## Tuning the minimum direct gap of Ba2TaGaO6 (P4/mmm) by biaxial strain in the (100) plane

The aim is to find the biaxial strain in the (100) plane at which Ba2TaGaO6 (P4/mmm) has a minimum direct gap of 3.594 eV, to within 0.010 eV. Calculations were carried out with HSE06@PBE in GPAW 26.7.0. All calculations start from structures relaxed with PBEsol. Calculations are available only at -1.2, 0, +1.2 and +2.4 %.

The value obtained at 0 %, the starting point, is 3.538 eV. A second run at −1.2 % is needed to find the direction, since the value so far is too low. It returns 3.444 eV.

The last two runs, joined by a straight line, point to approximately +0.7 %. At +1.2 %, the closest available setting, the value is 3.591 eV. This value meets the target within the tolerance, and the search is therefore complete.

The following table gives all runs described above, in the order in which they were made.

| strain (%) | minimum direct gap (eV) |
|---|---|
| 0 | 3.538 |
| −1.2 | 3.444 |
| 1.2 | 3.591 |